Target: a minimum direct gap of 0.58 eV for WMoTe2Se2 (P-6m2), within 0.03 eV. The biaxial strain in the (0001) plane is varied, and each run is calculated with r2SCAN+rVV10 in VASP 6.6.1. The underlying structures come from a prior relaxation with rev-vdW-DF2. Runs can be made at -2.4, -1.2, 0, +1.2 and +2.4 % and at no other settings.

Starting at +1.2 %, the result is 0.32 eV. The value is too low. With a single run the direction is unclear, so a second run is made at −1.2 %. It gives 0.59 eV. This lies within the tolerance, and the search is complete. Interpolation between the runs places exactly 0.58 eV at about −1.11 %.